To locate the strain along [0001] under uniaxial stress giving a maximum zone-centre phonon frequency without LO shift of 663.82 cm⁻¹ (within 0.80 cm⁻¹) for YCuO2 (R-3m), a series of PBEsol calculations was run in VASP 6.6.1. The grid of settings comprised -0.5, 0, +0.5 and +1 % only.

The first run, at 0 %, gave 674.13 cm⁻¹. A second run was needed to determine the direction, because the value was too high. At −0.5 % it gave 679.08 cm⁻¹. The straight line through the previous two runs crossed the target at about +1.04 %. At +1 %, the setting nearest to this, the value was 663.73 cm⁻¹. This was within the tolerance, and the search ended.

In the order of execution, the runs described in this section were as follows.

```
strain (%)  max. phonon at Γ, no LO shift (cm⁻¹)
0                                         674.13
−0.5                                      679.08
1                                         663.73
```